In this part I wanted to find out which of 14 crystals of space group R-3m has a band gap of 3.5 eV, within 0.1 eV. I calculated the band gap for one candidate at a time with LAK in VASP.

Earlier calculations give the formation energy for every candidate. I list them below.

| candidate | formation energy (eV/atom) |
|---|---|
| InAlN2 | −0.4853 |
| Zr2Hf2CN3 | −1.6487 |
| TaCuN2 | −0.7777 |
| HfTiO4 | −3.4729 |
| CoAgO2 | −1.0512 |
| Sr2N | −0.6449 |
| Sc2AsO | −2.0260 |
| Ca2N | −0.8293 |
| Zr2Nb2CN3 | −1.2458 |
| TaW6Mo | −0.0483 |
| GaIn3N4 | 0.0361 |
| LiInO2 | −2.0296 |
| TiVGe2 | −0.1125 |
| ZrHfO4 | −3.8053 |

Earlier results for crystals of space group R-3m show that those with a higher formation energy mostly have a smaller band gap. I used this to guide my choice. I started with TaW6Mo, which gave 0.0 eV. Since the result was below the target, I moved to a lower formation energy and tried HfTiO4 (−3.4729 eV/atom), which gave 2.0 eV. This was too low, so I chose a crystal with a lower formation energy next: ZrHfO4, whose formation energy is −3.8053 eV/atom. It gave 4.0 eV. In the end, the search gave no crystal in the range I needed. My results and the search rule placed the wanted formation energy between −3.8053 eV/atom and −3.4729 eV/atom, and none of the candidates still open to me has a value there. The nearest result I obtained belongs to ZrHfO4, with 4.0 eV.